At which strain along [1-100] under uniaxial stress does the uniaxial stress of Cr2GaC (P6_3/mmc) come to -8.458 GPa, within 0.700 GPa? This is answered with calculations in MACE, using MACE-MPA-0. Calculations are available only at -3, -1.5, +1.5 and +3 %.

A first calculation at +3 % yields 6.922 GPa. The last value was too high. It is known that more stretching needs more tensile stress. We therefore try +1.5 %. With this setting the result is 3.655 GPa. A linear estimate from the last two runs puts the target near -4.1 %. The closest setting that can be used is -3 %. The run there gives -8.063 GPa. The result lies within the tolerance. The search took three runs in total.